Here we search 9 crystals that contain zinc for a maximum zone-centre phonon frequency without LO shift of 169.8 cm⁻¹, to within 6.0 cm⁻¹. Each candidate is calculated in turn with PBEsol, using VASP 6.6.1. Already known for all candidates is the mean atomic mass, listed below.

<table>
<tr><th>candidate</th><th>structure</th><th>mean atomic mass (u)</th></tr>
<tr><td>ZnNiTe2</td><td>P-3m1</td><td>94.82</td></tr>
<tr><td>CsZnP</td><td>P-6m2</td><td>76.42</td></tr>
<tr><td>Zn5TeS4</td><td>I-4m2</td><td>58.27</td></tr>
<tr><td>ZnCd2TeS2</td><td>P3m1</td><td>80.32</td></tr>
<tr><td>ZnPb3Se2S2</td><td>P3m1</td><td>113.63</td></tr>
<tr><td>ZnCd2Te3</td><td>I-4m2</td><td>112.17</td></tr>
<tr><td>Zn3CdS4</td><td>Pm</td><td>54.60</td></tr>
<tr><td>ZnPd</td><td>CsCl type</td><td>85.90</td></tr>
<tr><td>HgZnTe2</td><td>R3m</td><td>130.29</td></tr>
</table>

For crystals that contain zinc, earlier data suggest the mean atomic mass and the maximum zone-centre phonon frequency without LO shift mostly move in opposite directions: a higher mean atomic mass usually means a lower maximum zone-centre phonon frequency without LO shift. This steers the search. For the first candidate, ZnCd2TeS2, the calculated maximum zone-centre phonon frequency without LO shift is 295.6 cm⁻¹. The result is above the target. Moving to a higher mean atomic mass, we try HgZnTe2 (130.29 u), which gives 173.5 cm⁻¹. This crystal fits the target, and the search ends here.